This search concerns InSe (single layer) and its band gap. The target is 2.181 eV, with a tolerance of 0.020 eV. The setting to vary is the share of In replaced by Ga, and the runs use PBE+D3(BJ) in GPAW. All structures had already been relaxed with PBEsol. This is a different method from the one used for the values. We can run calculations at the following settings only: 0, 16.7, 50, 83.3 and 100 %.

A first calculation at 50 % yields 1.892 eV. The first value lies below the target. One run cannot tell which way to move. A second run at 83.3 % gives 2.012 eV. The last step helped but did not go far enough. The next run, at 100 %, goes further. It gives 2.175 eV. The result falls inside the tolerance. The search is complete.